The change in volume per atom of 13 point defects in crystals that contain hafnium is to be calculated with SCAN in VASP 6.6.1, one candidate at a time, until one meets 5.3 % within 0.3 %. For each candidate, the distance to the site's neighbours has already been calculated, and these values are collected in the following table.

```
candidate   crystal structure                                           defect  mean distance to neighbours (Å)
Zr3HfN4                 P-3m1                                         16.7% Ti                             2.21
HfN                 rock salt                                          12.5% S                             2.47
HfC                    I4/mmm  25% Sc, +0.5% biaxial strain in the (001) plane                             2.32
Zr3HfC2N2                  Cm                                            25% S                             2.49
Hf2Ti2CN3                 R3m                                         12.5% Zr                             2.25
Ba3Hf2SnO9             P4/mmm                                          11.1% N                             2.13
Hf4NbC5                I4/mmm                                            20% O                             2.33
Hf2Ti3C2N3                 Cm                                           25% Si                             2.40
HfTiN2                 P4/mmm                                            25% C                             2.20
ZrHf2TiSi8               C222                                         12.5% Al                             2.78
HfTi3Si8                 Amm2                                         12.5% In                             2.89
HfNbCN                    R3m                       Mo-doped, cell of 28 atoms                             2.26
HfTiSi4                  Amm2                                           25% Ga                             2.67
```

Previous results for point defects in crystals that contain hafnium suggest that their change in volume per atom mostly rises with the distance to the site's neighbours, being larger where the distance to the site's neighbours is larger. This relation guided which candidates were tried.

1. The first calculation, for Ba3Hf2SnO9 with 11.1% N, yields 1.4 %.
2. With the result too low, the search moves to Zr3HfC2N2 with 25% S, whose distance to the site's neighbours of 2.49 Å is larger, and obtains 5.6 %.

Its value matches the target of 5.3 % within the tolerance, so this crystal is the one the search was looking for.